Adjusting biaxial strain in the (001) plane to reach a set mean nearest-neighbour distance for ZrO2 (P2_1/c)

The biaxial strain in the (001) plane is sought at which ZrO2 (P2_1/c) has a mean nearest-neighbour distance of 2.06 Å (tolerance 0.01 Å). Runs are done with PET-MAD-S 1.6+D3(BJ) in UPET. Calculations are restricted to the settings -4.5, -3, -1.5 and 0 %.

The first run, at −4.5 %, gives 2.02 Å. The result so far is too low, and stretching a crystal usually moves its atoms apart. On that basis the search continues with −1.5 %, which returns 2.06 Å. This is within tolerance of the target, and the search ends.